### The Fermi velocity of NiCuHg2 (P4/mmm) as a function of strain along [001] under uniaxial stress

At which strain along [001] under uniaxial stress does the Fermi velocity of NiCuHg2 (P4/mmm) come to 6.504 ×10⁵ m/s, within 0.004 ×10⁵ m/s? We answer this with calculations using PW91 in VASP. Only the settings -1.6, -0.8, 0, +0.8 and +1.6 % were available for the calculations.

Starting with +0.8 %, we get 6.474 ×10⁵ m/s. The value is below the target. With only one run we cannot tell which direction helps, so we try −0.8 % as well, which gives 6.524 ×10⁵ m/s.

A straight line through the last two runs reaches the target at about −0.16 %. The nearest available setting is 0 %, which gives 6.503 ×10⁵ m/s. With this result inside the tolerance, we can stop the search.